**Worked solution: a target electron affinity among films with (100) faces**

Question: which of these 12 films with (100) faces reaches an electron affinity of 1.2 eV, within 0.1 eV? I answer it by calculating candidates one by one with PBE0@PBE in GPAW 26.7.0. I did not relax the structures again, as this had been done beforehand with PBEsol. From earlier calculations, the candidates have the following band gaps.

```json
[
  {"candidate": "RbPC2N2(100)", "crystal structure": "–", "film": "9 Å, P at the surface", "band gap (eV)": 4.533},
  {"candidate": "Ga2O3(100)", "crystal structure": "C2/m", "film": "11.9 Å", "band gap (eV)": 4.726},
  {"candidate": "TeSe5(100)", "crystal structure": "C2", "film": "10.5 Å", "band gap (eV)": 1.960},
  {"candidate": "Al2InAsP2(100)", "crystal structure": "Imm2", "film": "4.0 Å", "band gap (eV)": 3.439},
  {"candidate": "SnSiO4(100)", "crystal structure": "Pmn2_1", "film": "4.4 Å", "band gap (eV)": 2.078},
  {"candidate": "ZnGeN2(100)", "crystal structure": "Pna2_1", "film": "13.6 Å", "band gap (eV)": 3.142},
  {"candidate": "Ga3SbAs2(100)", "crystal structure": "Imm2", "film": "8.3 Å", "band gap (eV)": 2.135},
  {"candidate": "Zr3S2O4(100)", "crystal structure": "–", "film": "8 Å, S at the surface", "band gap (eV)": 3.229},
  {"candidate": "ZrO2(100)", "crystal structure": "P4_2/nmc", "film": "14.3 Å", "band gap (eV)": 6.136},
  {"candidate": "LiSbBr2F2(100)", "crystal structure": "Pmn2_1", "film": "7.8 Å", "band gap (eV)": 4.861},
  {"candidate": "BaHCl(100)", "crystal structure": "–", "film": "9 Å, Ba at the surface", "band gap (eV)": 5.356},
  {"candidate": "Cd4HgTe5(100)", "crystal structure": "I-4", "film": "10.3 Å", "band gap (eV)": 2.355}
]
```

I choose using a trend from earlier results for films with (100) faces: where the band gap is larger, the electron affinity is mostly smaller.

For Zr3S2O4(100), my first candidate, I obtain 4.3 eV. The result is above the target. Next I try ZrO2(100), whose band gap is larger (6.136 eV), and obtain 1.2 eV. That matches the target of 1.2 eV within the tolerance, so I stop here.